Search over biaxial strain in the (001) plane for a chosen volume per atom of SiGe4Sn (Imm2)

For SiGe4Sn (Imm2), the biaxial strain in the (001) plane is varied until the volume per atom reaches 24.547 Å³ within 0.060 Å³. All runs use PBEsol in GPAW 26.7.0. Runs are available only at the following settings: -2, -1, 0, +1 and +2 %.

The initial run is made at 0 % and gives 24.235 Å³.

The current value is too low. Since stretching a crystal usually gives it more volume, the next run uses +2 %, which gives 24.789 Å³.

The last two runs define a straight line that meets the target at about +1.1 %. The nearest possible setting, +1 %, yields 24.514 Å³.

That lies within the tolerance, which ends the search.